### Finding the biaxial strain in its plane at which MoS2 (single layer) reaches a target minimum direct gap

This section determines which biaxial strain in its plane brings the minimum direct gap of MoS2 (single layer) to 1.73 eV within 0.01 eV, using rev-vdW-DF2 in CP2K. Calculations are available only at 0, +0.5, +1 and +1.5 %.

At 0 %, the starting point, the value is 1.75 eV. A value that is too high at the extreme setting of the range leaves only one direction open. The search continued with +1 % and obtained 1.65 eV. With the target bracketed by 0 % and +1 %, the next calculation uses +0.5 %, yielding 1.70 eV. No available setting meets the tolerance. The results for 0 % and +0.5 %, which are neighbours, bracket the target of 1.73 eV without reaching it. Of the two, 0 % comes closest at 1.75 eV. Linear interpolation places the target at about +0.20 %.